The question is at which biaxial strain in the (001) plane the volume per atom of ZrHf2RuN4 (Pmmm) reaches 11.514 Å³, within 0.020 Å³. This is answered by calculations with r2SCAN in VASP. Runs can only be performed at the following settings: -1.6, -0.8, 0, +0.8 and +1.6 %.

At 0 %, a value of 11.275 Å³ is obtained. The value so far is too low. Since stretching a crystal usually gives it more volume, the next run uses +1.6 %, which gives 11.500 Å³. This falls within the tolerance, so the search is complete after two runs.